**Finding the biaxial strain in the (001) plane that gives ScNbSi2O8 (I-4m2) a set band gap**

The band gap of ScNbSi2O8 (I-4m2) depends on the biaxial strain in the (001) plane. We look for the setting that gives 2.64 eV, within 0.01 eV. Each run uses PBE in GPAW 26.7.0. We can run the calculation only at 0, +1.2, +2.4 and +3.6 %.

Run one uses +2.4 % and yields 2.73 eV. This is above the target. We do not yet know the direction, so a second run at +3.6 % follows. It yields 2.64 eV. This lies within the tolerance of the target, so the search ends.